## Finding a crystal with a given density among crystals of space group P2_1/m that contain molybdenum

Which of 9 crystals of space group P2_1/m that contain molybdenum has a density of 15.197 g/cm³, within 0.200 g/cm³? To find out, we calculate the density with LDA in SIESTA 5.4.2, one candidate at a time. For each candidate we already know the mean atomic mass, as the following table shows.

```json
[
  {"candidate": "MoTe2", "mean atomic mass (u)": 117},
  {"candidate": "TiMoTe4", "mean atomic mass (u)": 109},
  {"candidate": "Mo2SeS3", "mean atomic mass (u)": 61},
  {"candidate": "MoO3", "mean atomic mass (u)": 36},
  {"candidate": "WMoO6", "mean atomic mass (u)": 47},
  {"candidate": "Ni6MoSn", "mean atomic mass (u)": 71},
  {"candidate": "WMoSe4", "mean atomic mass (u)": 99},
  {"candidate": "WMo", "mean atomic mass (u)": 140},
  {"candidate": "MoSnS4", "mean atomic mass (u)": 57}
]
```

Earlier results for crystals of space group P2_1/m that contain molybdenum show that those with a higher mean atomic mass mostly have a higher density. We used this to guide our choice of candidates.

Our first choice is WMoO6, with a calculated density of 5.723 g/cm³.

We need to bring the value up, so the next crystal should have a higher mean atomic mass. We pick WMo (140 u) and get 15.185 g/cm³.

That matches the target of 15.197 g/cm³, and so this crystal is the one sought. The search took two runs in total.